The aim was to find which of 13 crystals of two elements had a maximum zone-centre phonon frequency without LO shift of 208 cm⁻¹, within 30 cm⁻¹. The maximum zone-centre phonon frequency without LO shift was calculated for one candidate at a time with PET-OMAD-S in UPET. The volume per atom of each candidate was known from earlier calculations and is listed below.

```
candidate,structure,volume per atom (Å³)
MoP,Pnma,14.17
NbO,Pm-3m,12.29
Ta2S5,I4/mmm,33.26
TiCu,P4/nmm,13.82
BeO,P4_2/mnm,7.15
Sc2Se3,R-3c,23.56
SiO2,rutile,7.86
BaNa2,P6_3/mmc,43.67
TiSe2,P4_2/mnm,21.79
LaZn5,P6/mmm,17.35
GaAs,NiAs type,18.98
Al4Pt,I4/mmm,15.41
ReMo,P3m1,15.08
```

The search drew on earlier results for crystals of two elements, in which a larger volume per atom mostly coincided with a lower maximum zone-centre phonon frequency without LO shift.

The search began with Al4Pt, which gave 310 cm⁻¹. Too high. A larger volume per atom was sought, and GaAs, at 18.98 Å³, gave 175 cm⁻¹. A straight line through the two latest results set the target near a volume per atom of 18.11 Å³, so LaZn5, at 17.35 Å³, was calculated next. It gave 221 cm⁻¹. The match was found here, after three runs.